Al2O3 (Pna2_1): the biaxial strain in the (010) plane for a given mean nearest-neighbour distance

At which biaxial strain in the (010) plane does the mean nearest-neighbour distance of Al2O3 (Pna2_1) reach 1.8077 Å, within 0.0010 Å? Calculations with PET-OMat-S in UPET answer this. Results can be obtained at -2.4, -1.2, 0, +1.2 and +2.4 % only.

The search starts at 0 %. The result is 1.8134 Å. So far the value is too high. It is known that stretching a crystal usually moves its atoms apart. This points to -1.2 % as the next setting. The result is 1.8080 Å. This is within the tolerance. The search ends.